The question in this section is which of 11 crystals that contain aluminium has a minimum direct gap of 1.7 eV, to within 0.1 eV. The minimum direct gap was calculated one candidate at a time with LDA in VASP. The geometries come from an earlier relaxation with PBE. The table below gives the mean atomic mass of every candidate, which was known beforehand.

| candidate | mean atomic mass (u) |
|---|---|
| AlGaWO6 (P-42_1m) | 42 |
| ScAlP2 (P3m1) | 33 |
| Al3InO6 (Cm) | 29 |
| AlGaIn2N4 (Pm) | 48 |
| Al2AsP (Cm) | 40 |
| Y6AlGaN8 (C2/m) | 46 |
| GaAlAs2 (R3m) | 62 |
| CsAlH4 (Cmc2_1) | 27 |
| AlGa5N6 (R3) | 38 |
| Sc2AlInN4 (I-4m2) | 36 |
| ScAlN2 (R-3m) | 25 |

Earlier results for crystals that contain aluminium show that those with a higher mean atomic mass mostly have a smaller minimum direct gap, and this was used to guide the choice of candidates. For the first candidate, AlGaIn2N4, the minimum direct gap is 0.8 eV. Since the result is too low, I moved to Sc2AlInN4, whose mean atomic mass is lower at 36 u, and this gives 1.5 eV. Based on a straight line through the last two results, the mean atomic mass needed is about 33 u. The closest remaining candidate is ScAlP2 (33 u), giving 1.7 eV. The result is within the tolerance of the target, which means this is the crystal being looked for. The search took three runs.